Adjusting the density of HgSnTeSe (Pmm2) by strain along [001] under uniaxial stress

At which strain along [001] under uniaxial stress does HgSnTeSe (Pmm2) attain a density of 7.547 g/cm³, within a tolerance of 0.009 g/cm³? Calculations with r2SCAN in GPAW 26.7.0 are used to answer this. Calculations are available only at the following settings: -3, -2, -1 and 0 %.

Starting at 0 %, the value obtained is 7.531 g/cm³. With the value too low, the relation that stretching a crystal usually lowers its density determines the side on which to continue. The run at −1 % returns 7.574 g/cm³. Since −1 % and 0 % are neighbours and their results fall on either side of 7.547 g/cm³ without meeting the tolerance, no further setting remains to be tried. Of the two, 0 % comes closest, with 7.531 g/cm³. Interpolating linearly gives an estimate of about −0.4 %.